The task is to find the share of Ni replaced by Li that brings the Young's modulus of NiH (rock salt) to 93.92 GPa, within 6.00 GPa. Calculations with PBEsol in Quantum ESPRESSO 7.5 answer it. We restrict the search to 0, 25, 50 and 100 %, since the setup allows runs at these settings only.

The first run, at 50 %, gives 179.73 GPa. This is too high, and one run does not show which way to go, so we make a second run at 25 %. It gives 203.90 GPa. The last step goes the wrong way, so we turn to 100 %, on the other side. It gives 95.72 GPa. This is within the tolerance, so the search ends.